We look for the crystal among 17 crystals that contain potassium whose volume per atom is 24.6 Å³, within 1.0 Å³, and calculate the volume per atom of one candidate at a time with PBE in VASP. We already know the mean atomic mass of every candidate and list it below.

| candidate | structure | mean atomic mass (u) |
|---|---|---|
| KLaZr2O6 | Fm-3m | 45.64 |
| KLiBr3 | R-3c | 57.15 |
| K3NbAg6P2S12 | I222 | 54.34 |
| RbK3Dy2Co | Cmcm | 83.81 |
| KMgBi | P4/nmm | 90.79 |
| KFe2S6 | Fd-3m | 38.13 |
| KNa3Cl4 | Pm-3m | 31.23 |
| KInCu | half-Heusler | 72.49 |
| K2PH4N | Pm | 15.90 |
| KNa2Cl3 | Immm | 31.90 |
| K2NaMnAs2 | Ibam | 50.99 |
| KAlF4 | I-4m2 | 23.68 |
| K2PdC2 | P-3m1 | 41.73 |
| K2Mg2SbP | P3m1 | 46.59 |
| KLiS | P6_3/mmc | 26.03 |
| KCuCl3 | cubic perovskite | 41.80 |
| K2ReI6 | Fm-3m | 113.98 |

Earlier results indicate that, within crystals that contain potassium, the volume per atom is mostly larger where the mean atomic mass is higher. This trend guides the selection. For the first candidate, KInCu, the calculation gives 30.2 Å³. Too high, so we pick a crystal with a lower mean atomic mass. The choice is KLiBr3, at 57.15 u, which gives 29.0 Å³. The value lies above the target, and KLaZr2O6, with a lower mean atomic mass of 45.64 u, comes next. The calculation yields 14.4 Å³. A straight line through the last two results puts the target at a mean atomic mass of about 53.68 u. Of the candidates left, K3NbAg6P2S12 comes nearest with 54.34 u, and it gives 24.2 Å³. With this result, the search has found the crystal it looks for.